Search over 10 crystals that contain arsenic for an effective electron mass of 0.38 mₑ, within 0.03 mₑ. Method: r2SCAN. Program: the unnamed code. One candidate per run. The crystal structures come from an earlier relaxation with PBE. Earlier calculations give the minimum direct gap of each candidate:

```json
[
  {"candidate": "Al2Ga3SbAs4", "structure": "Imm2", "minimum direct gap (eV)": 0.800},
  {"candidate": "Y2TaAsO8", "structure": "Cm", "minimum direct gap (eV)": 3.710},
  {"candidate": "Mg4As2O9", "structure": "P-3", "minimum direct gap (eV)": 1.909},
  {"candidate": "OsAsP", "structure": "Pmn2_1", "minimum direct gap (eV)": 1.183},
  {"candidate": "AlInAsP", "structure": "R3m", "minimum direct gap (eV)": 1.534},
  {"candidate": "Al3GaInAs5", "structure": "R3m", "minimum direct gap (eV)": 0.766},
  {"candidate": "Al3In2As5", "structure": "C2", "minimum direct gap (eV)": 1.328},
  {"candidate": "Ga3As2P", "structure": "Imm2", "minimum direct gap (eV)": 1.064},
  {"candidate": "Al5Sb2As2P", "structure": "Cm", "minimum direct gap (eV)": 1.446},
  {"candidate": "Ga2In3As2P3", "structure": "Cm", "minimum direct gap (eV)": 0.603}
]
```

The choice follows a trend seen in earlier results for crystals that contain arsenic. There, a larger minimum direct gap mostly means a larger effective electron mass. First candidate: Al3GaInAs5, with 0.08 mₑ. That is too low. So the next candidate has a larger minimum direct gap: Al3In2As5, with 1.328 eV. It gives 0.09 mₑ. Below the target. A larger minimum direct gap is needed, so Mg4As2O9 comes next, with 1.909 eV. Its result is 0.39 mₑ. That matches 0.38 mₑ. Search done after three runs.